The mean nearest-neighbour distance of BaNa2MgP2O8 (P-3) as a function of the biaxial strain in the (0001) plane

Our aim is a mean nearest-neighbour distance of 1.8026 Å for BaNa2MgP2O8 (P-3), within 0.0010 Å, by choosing the biaxial strain in the (0001) plane. We find the right setting through PBE calculations done with VASP. Calculations can be run only at the settings -2.25, -1.5, -0.75 and 0 %.

At -1.5 %, the first calculation yields 1.7934 Å. The result is too low. Physics helps with the next choice here: stretching a crystal usually moves its atoms apart. Following this, we move to 0 %, which gives 1.8052 Å. The target lies between the results at -1.5 % and 0 %, so we try -0.75 %, which lies between them. It gives 1.7993 Å. No available setting meets the target of 1.8026 Å. It lies between the results for the neighbouring settings -0.75 % and 0 %, yet both miss it by more than the tolerance. The best we can offer is 0 %, which gives 1.8052 Å, and a linear interpolation puts the target at roughly -0.33 %.

The following table gathers every run discussed so far, listed in the order in which they were performed.

| strain (%) | mean nearest-neighbour distance (Å) |
|---|---|
| -1.5 | 1.7934 |
| 0 | 1.8052 |
| -0.75 | 1.7993 |